Candidates among crystals that contain scandium for a specified transverse speed of sound

Which of 12 crystals that contain scandium has a transverse speed of sound of 5.437 km/s, within 0.060 km/s? I calculate the transverse speed of sound one candidate at a time with SevenNet-0 in SevenNet 0.13.0. I start from the volumes per atom of the candidates, which earlier calculations provide:

```
candidate          structure  volume per atom (Å³)
Sc2TiSiO7                 Cm                  12.6
Sc6Al3Ga2BN12           P31m                  12.2
Sc2RuBiO6                 R3                  12.7
Sc2Sn2O7                C2/m                  14.9
Sc3AlN4                Pm-3m                  10.8
LaYSc2O6              Pmn2_1                  13.1
ScAlGaInS6                Cm                  20.6
Y3ScGa2N6               C2/m                  12.7
NaScF4                  R-3m                  12.7
YScGa2O6               P-3m1                  12.1
Sc2Al3InCu3O12            Cm                  11.2
ScNiSb          half-Heusler                  19.1
```

I rely on a trend from earlier results for crystals that contain scandium: those whose volume per atom is larger mostly have a transverse speed of sound that is lower.

1. The search begins with Y3ScGa2N6, with a transverse speed of sound of 2.829 km/s.
2. The result is below the target. Next is Sc3AlN4, whose volume per atom is smaller at 10.8 Å³. It gives 5.395 km/s.

It matches the target of 5.437 km/s, and I stop after two runs.